We seek the biaxial strain in the (0001) plane at which C (P6_3/mmc) has a volume per atom of 8.5 Å³, to within 0.1 Å³, and determine it with optB88-vdW calculations in VASP 6.6.1. For this question the available settings are -1.2, 0, +1.2 and +2.4 %, and the answer must be drawn from among them.

The first run, at 0 %, gives 8.8 Å³. The value so far is too high. Since stretching a crystal usually gives it more volume, the next setting lies on the side that corrects this, and it is −1.2 %. It gives 8.6 Å³. The run at −1.2 %, giving 8.6 Å³, meets the target of 8.5 Å³. In all, two runs were needed.